At which share of Br replaced by Cl does the volume per atom of Cs2SnPbBr6 (Fm-3m) reach 39.6 Å³, within 0.3 Å³? Calculations with PET-MAD-S 1.6 in UPET 0.3.1 are used to answer this question. Within this study, a crystal can be computed at 0, 33.3, 66.7, 83.3 and 100 % only.

A first calculation at 83.3 % yields 36.3 Å³.

This is too low, and a single run does not show which way to go, so a second run is made at 33.3 %. It gives 38.9 Å³.

That moved in the right direction, though not sufficiently. Continuing to 0 % yields 40.5 Å³.

The search ended without a match. The target of 39.6 Å³ falls between the results for the adjacent settings 0 % and 33.3 %, but both miss it by more than the tolerance allows. The nearest result came from 33.3 %, with 38.9 Å³. Interpolating linearly between the two suggests the target would be reached at about 19 %.